For Ti2PtMoSi4 (Pm), we look for the pressure at which the density equals 7.143 g/cm³ within 0.040 g/cm³. Each run uses PET-MAD-S 1.6 in UPET 0.3.1. The setting must come from the list 0, 4, 8 and 16 GPa, as these are the only values at which a run is possible.

The first run, at 0 GPa, gives 6.960 g/cm³.

The value so far is too low. Since pressure raises the density, the next run moves to 4 GPa, which gives 7.143 g/cm³.

With this value inside the tolerance, the search stops. It takes two runs in all.